Among 10 films with (001) faces, we seek one whose ionisation energy is 6.788 eV, to within 0.100 eV. Each candidate is calculated in turn with LAK, using VASP 6.6.1. Before these calculations, the structures were relaxed with a different method, PBEsol.

For each candidate, the band gap has already been calculated. The table gives these values.

| candidate | crystal structure | film | band gap (eV) |
|---|---|---|---|
| ScInN2(001) | I4_1/amd | 4.5 Å | 0.4 |
| TiGe2O6(001) | C2 | 5.8 Å | 3.2 |
| Ge3Sn3S4O8(001) | – | 8 Å, S at the surface | 1.0 |
| ZrO2(001) | P4_2/mnm | 6.5 Å | 4.5 |
| LiCl(001) | rock salt | 10.2 Å | 6.8 |
| Sr3Cd2S5(001) | – | 15 Å, Cd at the surface | 1.1 |
| Sc2AlN3(001) | Immm | 18.3 Å | 1.1 |
| RbCl(001) | rock salt | 19.6 Å | 5.4 |
| PbTe(001) | rock salt | 16.1 Å | 1.1 |
| AlGaCu2O4(001) | Pnnm | 4.4 Å | 1.1 |

The choice is guided by a tendency seen in earlier results for films with (001) faces: a larger band gap mostly goes with a higher ionisation energy.

For ScInN2(001), the first candidate, the ionisation energy is found to be 3.891 eV.

As the result is too low, we proceed to ZrO2(001), whose band gap of 4.5 eV is larger. The calculation gives 6.830 eV.

This meets the requirement, and the search is complete after two runs.